Finding the biaxial strain in the (100) plane that gives Si2GeN4 (Pm) a chosen band gap

This section searches for the biaxial strain in the (100) plane that gives Si2GeN4 (Pm) a band gap of 3.50 eV, within 0.01 eV, using PBE in GPAW. The available settings are -2.4, -1.6, -0.8 and 0 %. Calculations at any other setting cannot be requested.

A first run at 0 % yields 3.39 eV.

Since the first run already sat at one end of the range and fell short, the search can only continue in one direction. The next run uses −1.6 % and returns 3.58 eV.

A straight line through the last two runs reaches the target at about −0.93 %. The nearest setting available is −0.8 %, which gives 3.50 eV.

The run at −0.8 % gives 3.50 eV and so meets the target of 3.50 eV. In total we needed three runs.

All runs described so far are summarized below, listed in the order they were performed.

| strain (%) | band gap (eV) |
|---|---|
| 0 | 3.39 |
| −1.6 | 3.58 |
| −0.8 | 3.50 |